# Biaxial strain in the (10-10) plane needed for a chosen volume per atom in HfTiN2 (P-6m2)

This search uses CHGNet 0.3.0 in the chgnet package to find out at which biaxial strain in the (10-10) plane the volume per atom of HfTiN2 (P-6m2) comes to 10.90 Å³, within 0.02 Å³. For this, the options are -3, -2, -1 and 0 %, with nothing outside that list.

The first run, at 0 %, gives 10.98 Å³. The current value is too high. It is known that stretching a crystal usually gives it more volume, so -1 % is the sensible next setting. It gives 10.89 Å³. That is within tolerance of the target, so the search stops here after two runs.